**Crystals that contain vanadium screened for a target formation energy**

The goal is a formation energy of −2.605 eV/atom, within 0.100 eV/atom, and the candidates are 16 crystals that contain vanadium. Calculations with LDA in SIESTA 5.4.2 are done for one candidate at a time. For each candidate, the mean nearest-neighbour distance has been calculated before. These values are collected in the table below.

| candidate | mean nearest-neighbour distance (Å) |
|---|---|
| TiV2 (cubic Laves) | 2.60 |
| VWGe4 (Pmc2_1) | 2.55 |
| TiTaVSi6 (P2) | 2.50 |
| VBiC2 (R3m) | 2.00 |
| TiV2Si6 (C222) | 2.48 |
| VO2 (C2/m) | 1.80 |
| VFeSb (half-Heusler) | 2.47 |
| TaVO5 (P2_1/m) | 1.80 |
| VSbTe4 (P-6m2) | 2.87 |
| TaVCN (P-6m2) | 2.05 |
| Nb2VSnO8 (Imm2) | 1.98 |
| VW3S8 (Imm2) | 2.37 |
| VNi3Si3Ge (Pm) | 2.32 |
| ScHfV2Al4Sb4 (C222) | 2.74 |
| TaVSiC (R3m) | 2.20 |
| V6BiN2 (P312) | 2.07 |

For crystals that contain vanadium, earlier results indicate that the formation energy is mostly higher where the mean nearest-neighbour distance is larger. The choice of candidates follows this trend. Starting with VFeSb, the calculated formation energy is −0.217 eV/atom. This is too high, so the next candidate has a smaller mean nearest-neighbour distance: VO2, whose mean nearest-neighbour distance is 1.80 Å. It gives −2.816 eV/atom. That is too low. A candidate with a larger mean nearest-neighbour distance is needed, so Nb2VSnO8 (1.98 Å) comes next and gives −2.662 eV/atom. That value is close enough to −2.605 eV/atom, so this crystal is the one sought, found after three runs.